Among 12 crystals that contain sulfur, we want one with a minimum direct gap of 1.763 eV, accepting a deviation of up to 0.060 eV. The candidates are run one by one with rev-vdW-DF2 in VASP 6.6.1.

Earlier calculations already give the volume per atom for every candidate. These values are collected here.

| candidate | volume per atom (Å³) |
|---|---|
| AsS (P2_1/c) | 24.368 |
| Pb4Se3S (P4/mmm) | 28.674 |
| GeS2 (P3_121) | 22.841 |
| In6TeSe2S3 (Cm) | 29.371 |
| MgSn2S3 (P4/nmm) | 25.748 |
| WMoSeS3 (Cm) | 18.579 |
| Bi6Te3Se4S2 (Cm) | 30.222 |
| MnSbS3 (C2/m) | 20.926 |
| WS2 (P6_3/mmc) | 17.982 |
| WMoTeS3 (P3m1) | 19.558 |
| Sn3SeS2 (C2/m) | 25.060 |
| Ge2SbS2I3 (Cmcm) | 27.992 |

A useful guide comes from earlier results for crystals that contain sulfur: where the volume per atom is larger, the minimum direct gap is mostly smaller.

We started with MnSbS3, which gives 0.572 eV. That is too low, so the next candidate should have a smaller volume per atom. We chose WS2, whose volume per atom is 17.982 Å³, and it gives 1.803 eV. The result lies close enough to 1.763 eV, which makes this crystal the one we wanted. The search ended after two runs.